This section searches 16 crystals of space group I-4 for a longitudinal speed of sound of 3.03 km/s, with a tolerance of 0.20 km/s. The longitudinal speed of sound is calculated for each candidate in turn, with PET-OMAD-S in UPET 0.3.1. The following values of mean nearest-neighbour distance come from earlier calculations on the candidates.

```
candidate   mean nearest-neighbour distance (Å)
ZnIn2Te4                                 2.6981
GaAgSiSe4                                2.3567
Ca2WSeO8                                 1.8416
HfSnSe4                                  2.5206
ZrSnSe4                                  2.5381
TiSnS4                                   2.2879
HgAl2Se4                                 2.4413
AlGaIn2Sb4                               2.6969
GaInCdTe4                                2.6909
Al5AsP4                                  2.3765
AlInCdSe4                                2.4711
SrW2PbO8                                 1.9259
GaAuSiSe4                                2.3589
Be2GeSnP4                                2.2254
BaMo2PbO8                                1.9247
LiGaSnS4                                 2.3228
```

Earlier results for crystals of space group I-4 show that those with a larger mean nearest-neighbour distance mostly have a lower longitudinal speed of sound. This guides the choice of the next candidate. The calculation for BaMo2PbO8, the first candidate, gives 3.96 km/s. Too high, so Be2GeSnP4 is tried next, with a larger mean nearest-neighbour distance of 2.2254 Å. Its result is 6.24 km/s. The result for Be2GeSnP4 moved away from the target, against the rule of thumb, so the mean nearest-neighbour distance is not all that counts. The search continues. To bring the value down, a crystal with a larger mean nearest-neighbour distance is chosen: ZnIn2Te4, at 2.6981 Å. It gives 2.97 km/s. At 2.97 km/s, ZnIn2Te4 meets the target, and the search is complete after three runs.